Target: a mean nearest-neighbour distance of 2.599 Å for MgSc4ZnSe8 (F-43m), within 0.001 Å. The setting varied is biaxial strain in the (001) plane, and each run is carried out with MACE-MPA-0 in MACE 0.3.16. No intermediate settings are available, as runs are limited to -0.5, 0, +0.5 and +1 %.

We start at 0 %, which gives 2.594 Å. At this point the result is too low. It is known that stretching a crystal usually moves its atoms apart, so the search moves to +1 %, obtaining 2.599 Å. This lies within the tolerance, so the search ends.